We want the shear strain between [001] and [010] at which BaTiO3 (Amm2) has a band gap of 2.227 eV, give or take 0.005 eV. The runs below use PBEsol+SOC in GPAW. The crystal structures were relaxed beforehand with r2SCAN, not with the method used for these values. The choice is limited to 0, +0.75, +1.5 and +2.25 %, so any answer has to be one of those.

Starting at +1.5 %, the run gives 2.159 eV. Too low, but a single run doesn't show the trend. A second run at +2.25 % gives 2.122 eV. A linear estimate from the last two runs says about +0.12 %. So the next run is at 0 %, the nearest available, giving 2.230 eV. That is within the tolerance, so the search stops here.